For V3Mn3Sn2 (Amm2), the density is to be brought to 7.974 g/cm³, within 0.010 g/cm³, by varying the biaxial strain in the (001) plane. Calculations with SevenNet-l3i5 in SevenNet supply the values. Runs can be performed at -1.6, -0.8, 0, +0.8 and +1.6 % and at no other settings.

Run one is made at 0 % and gives 7.912 g/cm³. It is established that stretching a crystal usually lowers its density. With the value so far too low, the search continues at −1.6 %. The result is 8.046 g/cm³. By a linear estimate from the two most recent runs, the target lies at about −0.74 %. At −0.8 %, the nearest available setting, the result is 7.980 g/cm³. With the target at 7.974 g/cm³, the result falls within the tolerance. The search therefore stops.